Dependence of the transverse strain of HfCoNi2Si4 (Pm) on strain along [100] under uniaxial stress

Calculations with PBEsol in VASP are used to find the strain along [100] under uniaxial stress at which HfCoNi2Si4 (Pm) attains a transverse strain of 0.80 %, to within 0.08 %. Runs can be carried out at -2, -1, +1 and +2 %, and at no other setting.

Starting at +2 %, the calculation returns -0.75 %. The value obtained so far is too low. Since a crystal that is stretched in one direction usually shrinks across it, the next run uses +1 %, which gives -0.39 %.

The last two runs, joined by a straight line, point to roughly -2.3 %. At -2 %, the closest setting that can be used, the result is 0.85 %. This satisfies the tolerance, which concludes the search.